Tuning the electron affinity of Bi2TeSe2 (single layer) by biaxial strain in its plane

I now ask what biaxial strain in its plane brings the electron affinity of Bi2TeSe2 (single layer) to 4.85 eV, allowing a tolerance of 0.02 eV. To find out, I carried out a series of PBE calculations in Quantum ESPRESSO. Calculations are available only at the following settings: -1.5, -0.75, 0, +0.75 and +1.5 %.

I started the search at 0 %, where the value comes out as 4.88 eV. The result exceeds the target. To learn which way to proceed, I ran a second calculation at −1.5 %, with the result 4.71 eV. Because −1.5 % and 0 % give results on opposite sides of the target, I next ran at −0.75 %, which lies between them, and found 4.80 eV. The search ends without a setting that satisfies the tolerance. I find the target of 4.85 eV enclosed by the results of the neighbouring settings −0.75 % and 0 %, yet both miss it by too much. The closest result is 4.88 eV, for 0 %. Interpolating linearly between the two, I estimate that the target would be reached at about −0.28 %.